Which of these 9 crystals of space group Cmcm comes to a maximum atomic spin moment of 1.881 μB within 0.090 μB? Candidates are taken one at a time, with PBE calculations in SIESTA 5.4.2.

From earlier work, the mean nearest-neighbour distance of each candidate is as follows.

```
candidate	mean nearest-neighbour distance (Å)
CaCoSO	2.173
VPO4	1.627
KLaCrO4	2.102
NaCrF3	2.149
NaFeF3	2.141
CrNiO4	1.720
NaVNiO4	1.832
CaFeSO	2.208
CdIrO3	2.083
```

The choice is steered by earlier results for crystals of space group Cmcm, in which mean nearest-neighbour distance and maximum atomic spin moment mostly rise together, a larger mean nearest-neighbour distance going with a larger maximum atomic spin moment.

The calculation for CdIrO3, the first candidate, gives 0.349 μB.

The value falls short, so we pick CaFeSO, with a larger mean nearest-neighbour distance of 2.208 Å. Result: 3.439 μB.

Too high. Moving to a smaller mean nearest-neighbour distance, we try KLaCrO4 (2.102 Å), which gives 1.826 μB.

That is the one. Three runs in all.